### Matching of a target effective hole mass within a set of crystals that contain caesium

Which of 10 crystals that contain caesium has an effective hole mass of 1.245 mₑ, to within 0.070 mₑ, is determined by calculating one candidate after another with LDA in PySCF 2.15.1. The geometries were not relaxed in these calculations but had been optimized earlier with PBE.

Earlier calculations provide the band gap of every candidate, as summarised in the table below.

| candidate | structure | band gap (eV) |
|---|---|---|
| CsPbBrCl2 | P4/mmm | 1.69 |
| CsPbBr2Cl | P4/mmm | 1.70 |
| CsK3Se6 | Cm | 0.57 |
| CsKSe3 | Cmc2_1 | 0.62 |
| Cs3La3Si2Cl4 | Cc | 0.58 |
| Cs3KSe6 | Cm | 0.51 |
| Cs4Ag2BiSb | Amm2 | 0.81 |
| Cs3La3Si2Br4 | Cc | 0.52 |
| Cs2K2Ag2BiSb | Pm | 0.82 |
| Cs2TeSe2 | Cmc2_1 | 0.66 |

Among crystals that contain caesium, earlier results indicate that the effective hole mass is mostly smaller where the band gap is larger. This trend was used in selecting candidates.

1. The first candidate is CsKSe3, for which an effective hole mass of 2.199 mₑ is obtained.
2. This result is too high, so a crystal with a larger band gap is taken next: CsPbBrCl2, with a band gap of 1.69 eV. It gives 0.183 mₑ.
3. A crystal with a smaller band gap is required because the result lies below the target. Cs2K2Ag2BiSb, with a band gap of 0.82 eV, is calculated next and gives 1.273 mₑ.

As this value lies within the tolerance of the target, the search among the crystals was concluded with this candidate.